To establish the strain along the line at right angles to a shortest lattice vector under uniaxial stress that gives HfSe2 (single layer) a minimum direct gap of 1.217 eV, within 0.009 eV, a series of PBEsol calculations is run in GPAW 26.7.0. Calculations are available only at 0, +0.8, +1.6 and +2.4 %.

At 0 %, the starting point, the calculation gives 1.388 eV.

A value that is too high at the very edge of the range leaves only one direction open. Accordingly, +0.8 % is tried next, with a result of 1.330 eV.

On a linear estimate from the last two points, the target would be met at about +2.36 %. A run at +2.4 %, the nearest setting available, gives 1.215 eV.

This lies within the tolerance, and no further runs are required.